Among 14 films with (010) faces, we want one with an electron affinity of 4.587 eV, give or take 0.100 eV. The calculations use PW91 in SIESTA 5.4.2 and treat one candidate per run. The geometries used here come from an earlier relaxation with PBE.

The table below lists the band gap of every candidate, as known from earlier calculations.

```
candidate            crystal structure                     film  band gap (eV)
Si4GeSn(010)                      Imm2          4.0 Å, H-capped           1.58
AlGaInAs3(010)                       –  10 Å, As at the surface           0.88
HfVO4(010)                          Pc                    4.9 Å           0.27
AlGa2As3(010)                     Imm2                    6.1 Å           0.39
Si3Ge4Sn2C(010)                     Cm                    3.9 Å           0.68
Al3Ga2Sb3As2(010)                   Cm                    8.5 Å           0.96
Ba6SiGeI4(010)                    Fdd2                    7.1 Å           0.80
Ge2SnTe2Se(010)                     Cm                    6.3 Å           0.83
GeSnO4(010)                       Cmmm                   13.3 Å           0.72
Sc2Se3(010)                       Pnma                    5.7 Å           1.31
Ti2N2O(010)                     Cmc2_1                    9.1 Å           1.98
YScInN3(010)                      Imm2                    4.7 Å           1.46
CoP2(010)                       P2_1/c                    5.5 Å           0.37
Al5Ga5In5As9P6(010)                  –   10 Å, P at the surface           0.86
```

The search is guided by a trend seen in earlier results for films with (010) faces. Those with a larger band gap mostly have a smaller electron affinity. The first candidate is CoP2(010), and its electron affinity comes out as 4.833 eV. The target lies below this result, so the search continues with Si3Ge4Sn2C(010), which has a larger band gap of 0.68 eV. It yields 4.171 eV. Fitting a straight line to the last two results places the target at a band gap of about 0.49 eV. AlGa2As3(010), at 0.39 eV, is the closest of those left, and its result is 4.780 eV. At this point the search has run out of useful candidates. Based on what we have computed and on the rule we followed, the wanted crystal should have its band gap somewhere between 0.39 eV and 0.68 eV. None of the remaining candidates does. The closest we came was AlGa2As3(010), with 4.780 eV.